**Finding the biaxial strain in the (001) plane that brings HfO2 (rutile) to a chosen volume per atom**

We look for the biaxial strain in the (001) plane that brings the volume per atom of HfO2 (rutile) to 12.97 Å³, within 0.02 Å³, using CHGNet 0.3.0 calculations in the chgnet package. Each candidate setting must come from this list: -0.8, 0, +0.8 and +1.6 %.

We start at 0 % and obtain 12.72 Å³.

The current value is too low. It is known that stretching a crystal usually gives it more volume, so the search shifts to +1.6 % and finds 12.97 Å³. This result lies close enough to the target of 12.97 Å³, and the search ends after two runs.